This search finds the biaxial strain in the (0001) plane for which the maximum atomic spin moment of MnFe2 (CdI2 type) equals 1.990 μB within 0.005 μB. Calculations: LDA, VASP 6.6.1. Before the calculations, the structures were relaxed with PBE. The search is limited to -1.5, -0.75, 0, +0.75 and +1.5 %. Runs at other settings are not possible.

We start at 0 %. The result is 1.963 μB. Below target. With only one run the direction is unclear, so we test +0.75 %, which gives 1.988 μB. That matches 1.990 μB within the tolerance, and the search is done.